### Density of CdS (zinc blende) tuned by share of Cd replaced by Mg

Goal: a density of 2.862 g/cm³ (within 0.100 g/cm³) for CdS (zinc blende), to be reached by adjusting the share of Cd replaced by Mg. All runs used TM in VASP. We could run the calculations at 0, 25, 50, 75 and 100 %, and at no other settings.

Started at 0 %. Result: 4.761 g/cm³.

The result of the first run, made at an end of the range of settings, was too high. That left only the settings on one side. 50 % was tried next and gave 3.519 g/cm³.

From a straight line through the last two points, the target lay at about 76 %. At 75 %, the nearest available setting, the result was 2.830 g/cm³.

That met the target within the tolerance. The search was closed after three runs.